### Matching a set formation energy among crystals of space group P3m1 that contain bromine

The task is to find, among 8 crystals of space group P3m1 that contain bromine, one whose formation energy is -1.0357 eV/atom within 0.0200 eV/atom. Calculations use r2SCAN+rVV10 in the unnamed plane-wave code, one crystal at a time.

The volume per atom of each candidate, known from earlier calculations:

```
candidate,volume per atom (Å³)
Sn3I5Br,39.6
Pb3I5Br,41.3
SnSbBr,32.2
Cd2AsBr,30.6
SnBiBr,29.9
Ge3I5Br,34.6
SnPBr,26.9
SnAsBr,28.4
```

Among crystals of space group P3m1 that contain bromine, a larger volume per atom has mostly gone with a lower formation energy in earlier results, and the choice follows this. For SnAsBr, the first candidate, the result is -0.3322 eV/atom. That is too high, so a crystal with a larger volume per atom is next: Pb3I5Br, at 41.3 Å³. It gives -1.0438 eV/atom. This crystal is the one looked for, found after two runs.